## Workflow record: Fermi velocity of ZrN (rock salt) controlled by biaxial strain in the (001) plane

This search looked for the biaxial strain in the (001) plane that brought the Fermi velocity of ZrN (rock salt) to 9.930 ×10⁵ m/s, with a tolerance of 0.020 ×10⁵ m/s, using PBE in Quantum ESPRESSO. The set of settings at which runs could be made was restricted to -0.75, 0, +0.75 and +1.5 %.

Starting at 0 %, the calculated value was 10.072 ×10⁵ m/s.

Being too high, the first result alone did not indicate which way to move. A second run at +1.5 % gave 9.794 ×10⁵ m/s.

The last two runs, joined by a straight line, pointed to about +0.77 %. At +0.75 %, the closest available setting, the result was 9.932 ×10⁵ m/s.

This met the tolerance, and no further runs were needed. In total, three runs were made.

The complete set of runs, in the order they were submitted, is given in the table that follows.

```
strain (%)  mean Fermi velocity (×10⁵ m/s)
0                                   10.072
1.5                                  9.794
0.75                                 9.932
```